### Searching crystals that contain lithium for a target formation energy

The question is which of 12 crystals that contain lithium has a formation energy of -0.43 eV/atom within 0.10 eV/atom. To answer it, we calculate the formation energy with PW91 in SIESTA, taking the candidates one by one.

Each candidate's mean nearest-neighbour distance is already available from earlier calculations, and the table below sets these values out.

```
candidate	structure	mean nearest-neighbour distance (Å)
LiMnPO4	Fdd2	1.7172
Li2InNi	F-43m	2.6916
Li2InPd	F-43m	2.7865
Li2MnN2	P-3m1	1.9645
Li2TaNbO6	R3	1.9457
Li18Si3Ge5	P3m1	2.5843
LiNbO3	R-3c	2.0001
Li5Zr2	R-3m	2.7460
LiLaAg2	P4/mmm	3.1113
LiNbO3	C2/m	1.9891
LiSbSeS	Pm	2.6315
Li2Sb2SeS3	Pm	2.5976
```

For crystals that contain lithium, earlier results suggest that the mean nearest-neighbour distance and the formation energy tend to rise together: a larger mean nearest-neighbour distance mostly comes with a higher formation energy. This helps us choose among the candidates.

We start with LiLaAg2, whose formation energy comes out as -0.13 eV/atom.

As the last result is too high, we pick Li2InPd, whose mean nearest-neighbour distance of 2.7865 Å is smaller, and find -0.50 eV/atom.

Since this is within the tolerance of the target, this crystal is the one we were looking for.